## Density of ZnCd3Te3Se (R3m) as a function of pressure

Question: at which pressure does the density of ZnCd3Te3Se (R3m) reach 6.028 g/cm³, within 0.008 g/cm³? We answer this with LDA calculations in SIESTA 5.4.2. Runs are only possible at 0, 0.5, 1 and 1.5 GPa.

At 0 GPa, the first calculation gives 5.917 g/cm³.
So far the result is too low. From physics, pressure raises the density. The next setting is chosen on the side this points to. 1 GPa gives 6.027 g/cm³.
This matches 6.028 g/cm³ within the tolerance. No further runs are needed.